This section reports on a search among 8 films with (010) faces for one with an ionisation energy of 4.172 eV, with a tolerance of 0.040 eV. Each candidate is calculated in turn with rev-vdW-DF2 in CP2K 2026.2.

For each candidate, the band gap has been determined in earlier calculations. These values are as follows.

| candidate | crystal structure | film | band gap (eV) |
|---|---|---|---|
| Lu2YSc3In3N9(010) | – | 7 Å, Lu at the surface | 1.0 |
| YIn2N3(010) | Immm | 4.8 Å | 0.3 |
| Ru2Te3Se(010) | – | 13 Å, Se at the surface | 0.2 |
| Si3Ge(010) | Imm2 | 19.2 Å, H-capped | 0.7 |
| Ru2Te3S(010) | – | 13 Å, S at the surface | 0.2 |
| YSc3Al2In3N9(010) | – | 7 Å, Al at the surface | 0.7 |
| YSc3Ga2In3N9(010) | – | 7 Å, Ga at the surface | 0.3 |
| YScInN3(010) | – | 7 Å, Y at the surface | 1.2 |

For films with (010) faces, a larger band gap has mostly been accompanied by a lower ionisation energy in earlier results. This relation is used to direct the search.

The search started from Ru2Te3S(010), for which the calculated ionisation energy is 5.189 eV.

The last result is too high, so a crystal with a larger band gap was taken next: YScInN3(010), with a band gap of 1.2 eV. It gave 4.170 eV.

The result matches the target of 4.172 eV, so this is the crystal that was looked for.